At which biaxial strain in the (001) plane does the in-plane stress of Nb2AsP (Pc) reach 5.4 GPa, within 1.0 GPa? Calculations with PBEsol in GPAW answer this. No settings other than -3, -1.5, +1.5 and +3 % are available for runs.

At -1.5 % the result is -5.3 GPa. The current value is too low. It is known that more stretching needs more tensile stress. The next setting is therefore +3 %, giving 10.0 GPa. Taking the last two runs as a straight line, the target falls at about +1.6 %. The closest setting available, +1.5 %, yields 4.9 GPa. This is within the tolerance. The search is complete after three runs.